At which biaxial strain in the (0001) plane does the density of NbW4MoC6 (P-6m2) equal 13.55 g/cm³, within 0.03 g/cm³? Calculations with PET-MAD-S 1.6 in UPET settle it. The search is limited to -3, -2, -1 and 0 %. Runs cannot be made at any other setting.

The first run is at -1 %. It gives 13.10 g/cm³. So far the result is too low. Since stretching a crystal usually lowers its density, the search moves to -2 %. That run gives 13.31 g/cm³. A straight line through the last two runs reaches the target at about -3.1 %. The nearest available setting is -3 %. It gives 13.53 g/cm³. This is within the tolerance. The search ends.